# Determination of the biaxial strain in the (001) plane at which AlAsO4 (I-4) attains a prescribed volume per atom

For AlAsO4 (I-4), the biaxial strain in the (001) plane is sought at which the volume per atom amounts to 16.307 Å³, with a tolerance of 0.030 Å³. Calculations with MACE-MPA-0+D3(BJ) in MACE serve to find it. The settings open to calculation are restricted to -1.6, -0.8, 0, +0.8 and +1.6 %.

At 0 %, the first run yields 16.645 Å³.
The value obtained so far is too high. Since stretching a crystal usually gives it more volume, the next run is made at −0.8 %, which gives 16.472 Å³.
From a straight line through the two most recent results, the target is expected at about −1.56 %. At −1.6 %, the closest setting available, 16.297 Å³ is obtained.
The deviation from the target of 16.307 Å³ is within the tolerance, so the search stops here, after three runs in all.

All runs described in the preceding paragraphs are collected in the following table, in the order in which they were performed.

\begin{tabular}{lr}
\hline
strain (\%) & volume per atom (Å³) \\
\hline
0 & 16.645 \\
-0.8 & 16.472 \\
-1.6 & 16.297 \\
\hline
\end{tabular}